Which of these 9 tin-doped crystals has a change in volume per atom of 0.55 %, within 0.08 %? We find out by running rigid-ion Morse in LAMMPS 22 Jul 2025 on one candidate at a time. We know the distance to the site's neighbours of every candidate from earlier calculations. The table shows them.

| candidate | crystal structure | defect | mean distance to neighbours (Å) |
|---|---|---|---|
| TiSi2O6 | C222 | Sn-doped, cell of 36 atoms | 1.911 |
| MnGeO3 | R-3 | Sn-doped, cell of 40 atoms | 2.015 |
| BaZrO3 | cubic perovskite | Sn-doped, cell of 40 atoms | 2.071 |
| BaAl2Si2O8 | P-3 | Sn-doped, cell of 39 atoms | 1.888 |
| Sc2Ge2O7 | C2/m | Sn-doped, cell of 33 atoms | 1.909 |
| MgCoGeO4 | Imma | Sn-doped, cell of 28 atoms | 2.024 |
| GeO2 | P4_2/mnm | Sn-doped, cell of 48 atoms | 2.009 |
| TiCoO3 | R-3 | Sn-doped, cell of 40 atoms | 2.026 |
| Mg2GeO4 | spinel | Sn-doped, cell of 56 atoms | 1.910 |

If we look at earlier results for tin-doped crystals, a larger distance to the site's neighbours mostly comes with a smaller change in volume per atom. We choose the next candidate with that in mind.

1. The first candidate is Sn-doped TiSi2O6, which gives 1.73 %.
2. Too high. We move to a larger distance to the site's neighbours and take Sn-doped GeO2, whose distance to the site's neighbours is 2.009 Å. It gives 1.61 %.
3. That is too high, so we pick a crystal with a larger distance to the site's neighbours: Sn-doped BaZrO3, at 2.071 Å, which gives -0.62 %.
4. Fitting a straight line to the last two results, we land at a distance to the site's neighbours of roughly 2.038 Å. Among those left, Sn-doped TiCoO3 is closest with 2.026 Å, and it gives 1.10 %.

So here is where the search ends. The results so far and the rule we follow put the distance to the site's neighbours we want between 2.026 Å and 2.071 Å, but none of the untried candidates falls in that window. The closest we get is Sn-doped TiCoO3's, at 1.10 %.